The task is to find which of 15 crystals of four elements has a Young's modulus of 191.83 GPa, within 8.00 GPa. The Young's modulus is calculated for one candidate at a time, with SevenNet-0 in SevenNet.

The table below shows the formation energy for each candidate. These values come from earlier calculations.

```
candidate	structure	formation energy (eV/atom)
CoPtSiGe	Pm	-0.54
MgCd5Se3S3	P3m1	-0.75
ZrHfPb2O6	P4/mmm	-2.49
Sr2SiN2Cl2	C2/m	-1.39
Si6GeSnO16	C2/m	-2.33
TiSiPb2O6	P4/mmm	-2.08
K2ZrZnSe4	F-43m	-0.78
HfTiTa2N4	P2/m	-1.40
YAl2InN4	P-42m	-0.94
Ga3SbAsP	Imm2	-0.28
YSc2InN4	C2/m	-1.35
Li2TaSbO6	R3	-2.22
Rb3K3Ag2O2	P-4m2	-0.58
ScGaCu2O4	P-3m1	-1.86
AlIn4AsP4	Cm	-0.29
```

The candidates are crystals of four elements. For such crystals of four elements, earlier results link a higher formation energy with a lower Young's modulus in most cases. The choice relies on this link.

A first calculation for MgCd5Se3S3 gives 39.94 GPa. That is too low. The next candidate has a lower formation energy. It is ScGaCu2O4, with a formation energy of −1.86 eV/atom. It gives 103.32 GPa. The result is too low. Next comes ZrHfPb2O6, with a lower formation energy of −2.49 eV/atom. Its value is 192.90 GPa. The match is found. The search ends here, after three runs.